### Selecting among crystals of space group Fm-3m by minimum direct gap

We look among 12 crystals of space group Fm-3m for one with a minimum direct gap of 2.22 eV, to within 0.10 eV. Each candidate is calculated separately with r2SCAN in GPAW.

Previous calculations provide the formation energy for every candidate:

```
candidate   formation energy (eV/atom)
ScTaGe2O6                      −2.0865
Rb2AgSbBr6                     −1.3047
ScTaPb2O6                      −2.5686
Ca2TaBiO6                      −2.4579
Rb2PtCl6                       −1.4892
Sr2FeH6                        −0.5758
Cs2RbBiH6                      −0.0326
TiSnPb2O6                      −2.0288
Rb2SnCl6                       −1.7615
Cs2LiBiCl6                     −1.8643
Rb2KAsF6                       −2.6543
Cs2PtI6                        −1.1383
```

Earlier results for crystals of space group Fm-3m show that those with a higher formation energy mostly have a smaller minimum direct gap. We use this to guide the choice of the next candidate.

Run 1: Cs2PtI6, giving 0.74 eV. To bring the value up toward the target, we try a lower formation energy. ScTaGe2O6, at −2.0865 eV/atom, gives 1.95 eV. A straight line through the last two results suggests a formation energy near −2.2981 eV/atom. Ca2TaBiO6, at −2.4579 eV/atom, is the nearest remaining candidate and yields 2.25 eV. The calculation for Ca2TaBiO6 gives 2.25 eV, which meets the target. We stop here after three runs.